The question addressed is at which share of Na replaced by Li the lattice parameter a of Na3Sb (P6_3/mmc) comes to 4.74 Å, within 0.03 Å. It is answered with PBEsol calculations in GPAW. Calculations can be carried out at 0, 33.3, 66.7, 83.3 and 100 % and at no other settings.

A value of 4.65 Å results from the initial run at 100 %. 66.7 % was chosen next and gave 4.81 Å. It was selected because the first run, made at an extreme setting, gave a value that was too low, which leaves only the settings on one side. A straight line through the last two runs reaches the target at about 81 %. The nearest available setting, 83.3 %, gives 4.73 Å. This is within the tolerance, and the search ends after three runs.